# Matching a wanted mean nearest-neighbour distance within crystals that contain zirconium

We search 14 crystals that contain zirconium for a mean nearest-neighbour distance of 1.952 Å, allowing 0.020 Å. The mean nearest-neighbour distance of each candidate is computed separately with rigid-ion Morse in LAMMPS. We start from the mean atomic mass of each candidate, already available and shown below.

| candidate | mean atomic mass (u) |
|---|---|
| Ca2ZrSnO6 (I4/m) | 38.61 |
| ZrSn3O8 (Fmm2) | 47.95 |
| BaCa3Zr4O12 (P-42m) | 40.72 |
| SrCaZr2O6 (Cmmm) | 40.61 |
| ZrSi2GeO8 (I-4) | 29.00 |
| Sc4Zr3O12 (R-3) | 33.97 |
| ZrGe3O8 (P-4m2) | 36.43 |
| Zr2SiGeO8 (P3) | 34.26 |
| SrCaZrSnO6 (P4/mmm) | 43.36 |
| Ba3CaZr4O12 (P-42m) | 50.45 |
| ZrTiCoNiO6 (R3) | 35.27 |
| Zr3GeO8 (P4/mmm) | 39.52 |
| Sr2ZrTiO6 (P4/mcc) | 41.03 |
| ZrGe3O8 (Pm) | 36.43 |

Among crystals that contain zirconium, a higher mean atomic mass has mostly gone with a larger mean nearest-neighbour distance in earlier results, and the search uses this as a guide. The calculation for Zr3GeO8, the first candidate, yields a mean nearest-neighbour distance of 2.169 Å. This is too high, so the next candidate has a lower mean atomic mass: Zr2SiGeO8, with 34.26 u. It gives 1.721 Å. Since the value is below the target, we turn to Ca2ZrSnO6, with a higher mean atomic mass of 38.61 u. It returns 2.126 Å. To bring the value down, the next candidate has a lower mean atomic mass. This is ZrTiCoNiO6 at 35.27 u, giving 1.986 Å. The search ends without a match. From the results so far and the rule that guided the search, the wanted crystal should have a mean atomic mass between 34.26 u and 35.27 u, but none of the untried candidates lies in that range. The closest result was that of ZrTiCoNiO6, at 1.986 Å.